Tuning the mean nearest-neighbour distance of Cs2PtI3Cl3 (R3m) by thickness of a film with (11-20) faces

We want the thickness of a film with (11-20) faces at which Cs2PtI3Cl3 (R3m) has a mean nearest-neighbour distance of 2.7242 Å, to within 0.0020 Å. The runs below use PBE in Quantum ESPRESSO 7.5. Keep in mind that the calculations are available at 4, 8, 12.1 and 16.1 Å and at no other settings.

We start at 12.1 Å. This gives 2.7598 Å.
Too high. One run is not enough to know which way to go, so the next run is at 16.1 Å. It gives 2.7636 Å.
The last change took us further from the target. Running instead at 8 Å, on the opposite side, gives 2.7434 Å.
The last step went the right way but not far enough. Going further, to 4 Å, gives 2.7228 Å.
That meets the target within the tolerance, which ends the search after four runs.